The target is a density of 9.26 g/cm³ for NiCu (R-3m), within 0.03 g/cm³. I varied the biaxial strain in the (0001) plane and calculated each setting with MACE-MPA-0 in MACE. At the moment the only settings I can compute are -3.6, -2.4, -1.2 and 0 %.

At 0 %, the first result is 8.93 g/cm³. Right now the value is too low. Since stretching a crystal usually lowers its density, I moved to -2.4 %. The value there is 9.25 g/cm³. That result meets the target within the tolerance. No further runs are needed.